The aim is to find the biaxial strain in the (11-20) plane at which NaCNO (R3m) attains an in-plane stress of 1.313 GPa (tolerance 0.100 GPa). Calculations with PBEsol in Quantum ESPRESSO are used to answer this. Calculations are available only at the following settings: -2, -1, +1 and +2 %.

The search begins at -2 %, which gives -1.377 GPa. At this stage the result is too low. It is known that more stretching needs more tensile stress. The search therefore moves to -1 %, where the value is -0.676 GPa. On a linear estimate from the last two runs, about +1.8 % is required. The run at +2 %, closest to this, gives 1.258 GPa. The value is sufficiently close to the target of 1.313 GPa, and the search is complete after three runs.

Table of all runs, listed in the order of execution:

```
strain (%)  in-plane stress (GPa)
-2                         -1.377
-1                         -0.676
2                           1.258
```